### Bulk modulus screening of crystals that contain indium against a target value

Which of 12 crystals that contain indium has a bulk modulus of 135.6 GPa, within 5.0 GPa? To answer this, candidates are calculated one after another using PBEsol in the unnamed code. Earlier calculations give the following values of formation energy for the candidates.

```
candidate,formation energy (eV/atom)
ScInSi2O7 (C2),-2.7778
GaIn3SbAs3 (Amm2),-0.1309
Ba2InOsO6 (Fm-3m),-2.0220
Al2GaInCu4O8 (C2/m),-1.6424
ScInCu2O4 (C2/m),-1.7615
Al5InAsN5 (P3m1),-0.8816
GaIn3Sb4 (Amm2),-0.0706
InS (Pnnm),-0.5460
In2TeS (Pmn2_1),-0.3641
In2Cu3Ag (P3m1),0.1987
AlGaIn2As2P2 (Fmm2),-0.2957
MgGaInS4 (R3m),-0.7892
```

Earlier results for crystals that contain indium show that those with a higher formation energy mostly have a lower bulk modulus, and this guides the choice of candidates.

Starting with GaIn3SbAs3 gives a bulk modulus of 52.6 GPa. This is too low, so a crystal with a lower formation energy comes next: Al2GaInCu4O8, whose formation energy is -1.6424 eV/atom. It gives 164.3 GPa. Since the result is above the target, MgGaInS4 is chosen next for its higher formation energy of -0.7892 eV/atom. Its result is 71.5 GPa. Since the result is below the target, Al5InAsN5 is chosen next for its lower formation energy of -0.8816 eV/atom. Its result is 138.0 GPa. The result is within tolerance of the target, which identifies this as the crystal sought.